Calculations with GLLB-SC in GPAW are used to find the biaxial strain in the (0001) plane at which the minimum direct gap of SiGe (R-3m) is 1.37 eV, within 0.01 eV. Prior to these calculations, all structures were relaxed with PBEsol. Calculations can be carried out only at -1, -0.5, 0, +0.5 and +1 %.

A first calculation at +0.5 % gives 1.24 eV. The first result lies below the target, but the direction in which to proceed cannot be inferred from one run. At −0.5 %, the value is 1.37 eV. With this result inside the tolerance, the search ends.